Among 8 crystals that contain zinc, we look for a minimum direct gap of 6.714 eV within 0.060 eV, computing each candidate with mBJ in VASP. The crystal structures stem from an earlier relaxation with r2SCAN.

The mean atomic mass is already known for every candidate. The table lists it:

```
candidate      structure  mean atomic mass (u)
ZnCO3               R-3c                  25.1
Mg4ZnCdO6          P-3m1                  30.9
MgZn2GaInO6           Pm                  39.6
ZnTe         zinc blende                  96.5
Y4MgZnS8           F-43m                  50.1
ZnCu2SnSe3S           P1                  72.5
InGaZnO4             R3m                  44.8
MgZn2Te3            P3m1                  89.6
```

Among crystals that contain zinc, a higher mean atomic mass has mostly gone together with a smaller minimum direct gap in earlier results, and the search makes use of this. We begin with ZnTe and find 2.458 eV. This is too low, so we take a crystal with a lower mean atomic mass next: Mg4ZnCdO6, whose mean atomic mass is 30.9 u. It gives 3.704 eV. Since the result is too low, we go to a lower mean atomic mass: ZnCO3, at 25.1 u, gives 6.732 eV. The value meets the target of 6.714 eV within the tolerance, so this crystal is the one we want.